Here we search 14 single layers for an electron affinity of 5.95 eV, to within 0.10 eV. Each candidate is calculated in turn with r2SCAN, using GPAW. The structures used here had been relaxed beforehand with a different method, PBEsol.

From previous calculations, the band gap of every candidate is known. The table lists them.

```
candidate     band gap (eV)
WMo2S6                  1.8
ZrSn2Se6                0.6
Zr2SeS3                 1.1
PbS                     2.0
GeS                     1.5
ZrHfSe4                 0.7
ZrSe2                   0.7
InClO                   3.4
GeSn3O4                 3.2
GaTe                    1.9
In2Se3                  0.8
SnS                     1.6
Zr2TiSnSe3S5            0.2
Hf2TeSeS2               0.5
```

Among single layers, a larger band gap has mostly gone with a smaller electron affinity in earlier results. That is used here to pick candidates.

We start with GaTe. Its electron affinity comes out at 3.68 eV.

Below target. Next is Hf2TeSeS2, chosen for its smaller band gap (0.5 eV), and it gives 4.84 eV.

The result is below the target. Moving to a smaller band gap, we try Zr2TiSnSe3S5 (0.2 eV), which gives 5.96 eV.

This crystal meets the target, so the search is done.